Films with (10-10) faces: locating a crystal with a prescribed surface energy

We searched 12 films with (10-10) faces for a crystal whose surface energy equals 0.52 J/m² to within 0.10 J/m², calculating one candidate at a time with PBEsol in GPAW 26.7.0. The table below gives the mean nearest-neighbour distance for each candidate, as obtained in previous calculations.

\begin{tabular}{lrrr}
\hline
candidate & crystal structure & film & mean nearest-neighbour distance (Å) \\
\hline
LiBr(10-10) & wurtzite & 14.3 Å & 2.484 \\
WN(10-10) & NiAs type & 4.9 Å & 2.105 \\
TaN(10-10) & P-62m & 16.5 Å & 2.077 \\
Ti(10-10) & hcp & 15.1 Å & 2.815 \\
MoSiC2(10-10) & P6\_3mc & 5.4 Å & 1.860 \\
ZrHfC2(10-10) & R-3m & 4.7 Å & 2.153 \\
Ta2NbC3(10-10) & P-3m1 & 8.2 Å & 2.079 \\
Al3NiCu2(10-10) & P-3m1 & 3.6 Å & 2.438 \\
KSnAs(10-10) & P6\_3mc & 10.7 Å & 2.865 \\
ZrNbC2(10-10) & R-3m & 5.6 Å & 2.067 \\
VCrSe2(10-10) & P-3m1 & 6.3 Å & 2.456 \\
AlAs(10-10) & wurtzite & 6.9 Å & 2.411 \\
\hline
\end{tabular}

The choice was guided by earlier results for films with (10-10) faces, in which a larger mean nearest-neighbour distance mostly went with a lower surface energy.

For Ti(10-10), the first crystal calculated, the result was 2.23 J/m². The next candidate, KSnAs(10-10), was chosen for its larger mean nearest-neighbour distance of 2.865 Å, because the previous value was too high. It gave 0.60 J/m². This crystal met the requirement, and the search ended after two runs.